**Finding the pressure that sets the maximum zone-centre phonon frequency without LO shift of NaMoS3 (cubic perovskite)**

At which pressure does the maximum zone-centre phonon frequency without LO shift of NaMoS3 (cubic perovskite) reach 379.6 cm⁻¹, within 3.0 cm⁻¹? Calculations with LDA in VASP answer this. Runs are possible only at 0, 1.5, 3 and 6 GPa.

First run: 0 GPa. Result: 373.6 cm⁻¹. The first run sat at an end of the range. Its value was too low. So only the settings on one side are left. We try 1.5 GPa next and get 389.8 cm⁻¹. The target 379.6 cm⁻¹ lies between the results for 0 GPa and 1.5 GPa. Neither result is within the tolerance. The closest is 0 GPa, with 373.6 cm⁻¹. A straight line between the two results reaches the target at about 0.6 GPa.